For WSe2 (P6_3/mmc), the biaxial strain in the (0001) plane required to bring the strain normal to the plane to 0.58 %, within 0.10 %, was established by a series of LDA calculations with VASP. The available settings are restricted to -2.4, -1.2, +1.2 and +2.4 %.

The first calculation, performed at +1.2 %, yielded -0.57 %. The value obtained so far was too low. Since a crystal that is stretched in a plane usually gets thinner across it, the search moved to -2.4 %, which gave 1.21 %. Linear estimation from the last two runs gives approximately -1.1 %. The calculation was therefore performed at -1.2 %, the nearest setting available, and gave 0.59 %. With this value, the target is reproduced within the tolerance, and the search was terminated.